## Adjusting pressure to set the Fermi velocity of TaSe2 (R3m)

This search determines the pressure that brings the Fermi velocity of TaSe2 (R3m) to 2.97 ×10⁵ m/s, within 0.02 ×10⁵ m/s. Calculations use LDA and are performed in FLEUR MaX-R8.1. The crystal structures were relaxed beforehand with r2SCAN+D3(BJ). Runs are available only at the following settings: 0, 2, 4, 6 and 8 GPa.

The first run is made at 0 GPa and gives 2.64 ×10⁵ m/s.
The first run used a setting at one end of the available range and gave a value below the target. Only settings on one side remain. The next run uses 4 GPa and gives 2.89 ×10⁵ m/s.
A straight line through the two most recent results crosses the target at approximately 5.3 GPa. Calculated at 6 GPa: 2.96 ×10⁵ m/s.
This is within the tolerance, and the search ends.